The aim is to find, among 10 crystals that contain magnesium, one with a band gap of 2.22 eV ± 0.20 eV. Candidates are calculated one by one with r2SCAN in VASP.

Earlier calculations give the formation energy for each candidate. These values are listed below.

| candidate | formation energy (eV/atom) |
|---|---|
| LaMgScO4 (Aem2) | -3.414 |
| Mg2Ni (I4/mcm) | -0.133 |
| Mg2Zn5CdO8 (Cm) | -1.903 |
| Mg4Se3S (P-6m2) | -1.468 |
| Mg2Zn3CdTe2Se4 (Cm) | -0.921 |
| Mg3Si2GeP6 (C2) | -0.400 |
| Mg3ZnCl8 (P1) | -1.877 |
| Mg3ZnO4 (P3m1) | -2.594 |
| CaMg2CdSe4 (Cm) | -1.399 |
| MgGa2C2 (P-6m2) | 0.703 |

Earlier results for crystals that contain magnesium show that those with a higher formation energy mostly have a smaller band gap. This guides the choice.

Mg2Zn3CdTe2Se4 is calculated first. The band gap is 1.29 eV. Too low. Next is Mg4Se3S, whose formation energy is lower at -1.468 eV/atom. The result is 2.87 eV. Linear estimate: a formation energy of about -1.243 eV/atom. Nearest candidate left: CaMg2CdSe4, with -1.399 eV/atom. Result: 2.48 eV. The search ends without a match. Based on the results so far and the search rule, the wanted crystal should have a formation energy between -1.399 eV/atom and -0.921 eV/atom. No untried candidate falls in that range. The closest result was for CaMg2CdSe4, at 2.48 eV.